### Adjusting biaxial strain in the (010) plane to reach a target minimum direct gap for Si3Ge3N8 (Cc)

We sought the biaxial strain in the (010) plane at which the minimum direct gap of Si3Ge3N8 (Cc) reaches 3.12 eV, within 0.02 eV, using PBE calculations in VASP. Runs are available at 0, +1, +2 and +3 % and at no other settings.

Starting at 0 %, we obtain 3.20 eV. Since the first run was made at an extreme setting and the value obtained was too high, the remaining settings all lie on one side. Of these, +2 % is the next, and it gives 3.00 eV. The last two values, joined by a straight line, point to about +0.8 %. Since +1 % is the closest available setting, it was used next and gives 3.11 eV. As this falls within the tolerance, the search stops, having taken three runs in total.